Goal: one of 9 crystals that contain phosphorus with a bulk modulus of 129 GPa, within 1 GPa. Candidates are calculated singly with LDA in CP2K 2026.2.

I list below the known formation energy of the candidates, as obtained in earlier calculations.

```
candidate	formation energy (eV/atom)
AlIn3Sb3P (R3m)	-0.138
Ga3SbP2 (P3m1)	-0.263
GaInP2 (P3m1)	-0.279
GaIn2AsP2 (I-4m2)	-0.250
Al6SbAs4P (C222)	-0.453
InBAsP (P3m1)	0.146
Al2PN (P-4m2)	-0.962
In3SbAsP (P3m1)	-0.141
Al2GaAs2P (I-4m2)	-0.480
```

In earlier results for crystals that contain phosphorus, the bulk modulus mostly went down when the formation energy went up. This guides the search.

The first candidate is Ga3SbP2, with a bulk modulus of 73 GPa. Below the target. A crystal with a lower formation energy comes next, Al2GaAs2P with -0.480 eV/atom, giving 79 GPa. Since this falls short, the next candidate should have a lower formation energy. I choose Al2PN, at -0.962 eV/atom, and get 129 GPa. This is the crystal I was looking for, so the search ends here.